Finding a wanted mean nearest-neighbour distance among crystals of space group P1

The aim is to find, among 13 crystals of space group P1, one with a mean nearest-neighbour distance of 2.5887 Å ± 0.0300 Å. Candidates are calculated one by one with PET-OMat-S in UPET. We already have the mean atomic mass for every candidate, as follows.

```
candidate	mean atomic mass (u)
Al2GaInP4	45
Zn3CdHg2S6	75
Si6Ge3Sn2C	53
SiO2	20
Ag4SiGeS6	60
ZrHfNbNiSi4	67
MgZn3Si2Ge2N8	33
MgZnCd2Te3S	91
SiGeO4	27
MgCr2P2O10	23
ZrHf2TiO8	52
MgMo2P2O10	29
MgW2P2O10	41
```

The choice is guided by earlier results for crystals of space group P1. In these, the mean nearest-neighbour distance is mostly larger where the mean atomic mass is higher.

Al2GaInP4 is calculated first. The mean nearest-neighbour distance is 2.3997 Å.

This is too low. A crystal with a higher mean atomic mass is next: Si6Ge3Sn2C, with 53 u. It gives 2.2418 Å.

For Si6Ge3Sn2C, the value moved the wrong way. The mean atomic mass is therefore not the only factor. The search goes on. To bring the value up, a crystal with a higher mean atomic mass is chosen. This is Zn3CdHg2S6 (75 u), which gives 2.4141 Å.

Too low. Next is MgZnCd2Te3S, whose mean atomic mass is higher at 91 u. The result is 2.5711 Å.

This meets the target of 2.5887 Å. The search ends here.